Among elemental crystals, a crystal with the wanted Debye temperature

The question for this entry: which of 14 elemental crystals has a Debye temperature of 205.02 K, within 10.00 K? We calculate the Debye temperature with AM05 in SIESTA 5.4.2, one candidate at a time. From earlier calculations we already know the volume per atom of every candidate. Here they are:

\begin{tabular}{lr}
\hline
candidate & volume per atom (Å³) \\
\hline
Mo (bcc) & 15.3 \\
Hf (fcc) & 21.5 \\
Cu (fcc) & 11.2 \\
Co (fcc) & 10.4 \\
Te (P3\_221) & 33.3 \\
Si (Cmcm) & 21.8 \\
Sc (fcc) & 23.8 \\
Mg (fcc) & 22.6 \\
Sn (diamond) & 35.7 \\
Si (I4\_1/amd) & 15.0 \\
Ge (diamond) & 23.6 \\
Fe (bcc) & 10.8 \\
W (bcc) & 15.7 \\
Cr (bcc) & 11.1 \\
\hline
\end{tabular}

Among elemental crystals, a larger volume per atom mostly goes with a lower Debye temperature, according to earlier results. This tells us where to look first.

1. We begin with Hf and obtain 220.49 K.
2. Too high. The next candidate is Mg, with a larger volume per atom of 22.6 Å³, and it gives 365.07 K.
3. This goes against our rule of thumb: Mg took us away from the target. So the volume per atom is only a rough guide, and the search goes on. To bring the value down we choose a larger volume per atom: Sn has 35.7 Å³ and gives 204.33 K.

This is close enough to the target of 205.02 K, and the search ends with this crystal after three runs.